# Looking through bismuth-doped crystals for a given change in volume per atom

Let's find which of 9 bismuth-doped crystals reaches a change in volume per atom of 2.49 %, within 0.10 %. The change in volume per atom of each candidate comes from r2SCAN in VASP 6.6.1, one at a time.

So before starting, here is the distance to the site's neighbours of each candidate, as found in earlier calculations.

| candidate | crystal structure | defect | mean distance to neighbours (Å) |
|---|---|---|---|
| Si5GeSn2 | R3m | Bi-doped, cell of 32 atoms | 2.7147 |
| Cd3Hg2Te3Se2 | R3m | Bi-doped, cell of 30 atoms | 2.8335 |
| Si3Sn3N8 | Pm | Bi-doped, cell of 28 atoms | 2.1944 |
| VO2 | Pnma | Bi-doped, cell of 24 atoms | 2.3384 |
| Ge | Pm-3m | Bi-doped, cell of 32 atoms | 2.8602 |
| SiC | P3m1 | Bi-doped, cell of 40 atoms | 2.1517 |
| TaW2MoN4 | P-3m1 | Bi-doped, cell of 32 atoms | 2.5011 |
| ThRu2Ge2 | I4/mmm | Bi-doped, cell of 25 atoms | 2.6757 |
| RuO2 | Pa-3 | Bi-doped, cell of 24 atoms | 2.2427 |

Earlier results for bismuth-doped crystals show that those with a larger distance to the site's neighbours mostly have a smaller change in volume per atom. That gives us a way to choose the next candidate. For the first run we take Bi-doped TaW2MoN4 and get 3.53 %. The value is above the target, so we move to Bi-doped ThRu2Ge2, with its larger distance to the site's neighbours of 2.6757 Å. It gives 2.78 %. The linear estimate says a distance to the site's neighbours of about 2.7432 Å. The best match left is Bi-doped Si5GeSn2, with 2.7147 Å, and it comes out at 2.54 %. So this crystal is the match, and the search ends after three runs.